## Target band gap of KTaO3 (cubic perovskite) reached through the biaxial strain in the (001) plane

The aim is a band gap of 2.088 eV for KTaO3 (cubic perovskite), within 0.006 eV. The biaxial strain in the (001) plane required is searched for with PBEsol in Quantum ESPRESSO. No settings other than -1.6, -0.8, 0, +0.8 and +1.6 % were considered in the runs.

Starting at 0 %, a value of 2.132 eV is obtained. With the value too high and only one run available, the direction is unknown. A second run is therefore made at -1.6 %, giving 2.166 eV.

From the last two runs, a straight line suggests about +2.07 %. The closest setting available is +1.6 %, which yields 2.037 eV. The target is enclosed by the runs at 0 % and +1.6 %. The setting +0.8 %, between them, is therefore tried, giving 2.084 eV. This is within the tolerance, and the search is ended.

Each run described above is listed in the table, in order of execution.

```
strain (%),band gap (eV)
0,2.132
-1.6,2.166
1.6,2.037
0.8,2.084
```